At which pressure does the mean nearest-neighbour distance of InBSb2 (P3m1) come to 2.3895 Å, within a tolerance of 0.0030 Å? Calculations with PBE, carried out in the unnamed plane-wave code, are used to answer this. Runs were possible at 0, 1.5, 3, 4.5 and 6 GPa only, and the discussion below is confined to these settings.

The first calculation, at 0 GPa, gives 2.4560 Å. At 3 GPa, the calculation gives 2.4210 Å. This setting was selected because the preceding value was too high and because pressure usually brings the atoms closer together. From the last two runs, a linear estimate gives about 5.7 GPa. Of the available settings, 6 GPa lies closest, and it yields 2.3900 Å. The deviation from the target is within the tolerance. The search is accordingly complete after three runs.